At which pressure does the volume per atom of BaTiO3 (cubic perovskite) come to 12.67 Å³, to within 0.02 Å³? This question is addressed through PBE calculations carried out in Quantum ESPRESSO. Only the settings 0, 2, 4 and 6 GPa are open to calculation in the present work.

The initial run was made at 2 GPa and produced 12.80 Å³. It is established that pressure lowers the volume per atom. Given that the value so far is too high, the next setting to examine is 4 GPa, and its result is 12.66 Å³. The search is therefore complete, having required two runs in total. If the runs are interpolated, 12.67 Å³ exactly is expected at approximately 3.86 GPa.